The question here is which share of Hf replaced by Ta gives ZrHfS4 (P-3m1) a lattice parameter a of 3.5844 Å, within 0.0070 Å, and we settled it with PBE+D3(BJ) calculations in VASP. Calculations are available only at 0, 25, 50, 75 and 100 %, so the answer is limited to these settings.

A first calculation at 50 % yields 3.5472 Å.

This is too low, and since one run does not show which way to go, we made a second run at 100 %, which gives 3.4802 Å.

A straight line through the last two runs reaches the target at about 22 %. The nearest available setting is 25 %, which gives 3.5814 Å.

That settles it: 25 % gives 3.5814 Å, which meets the target.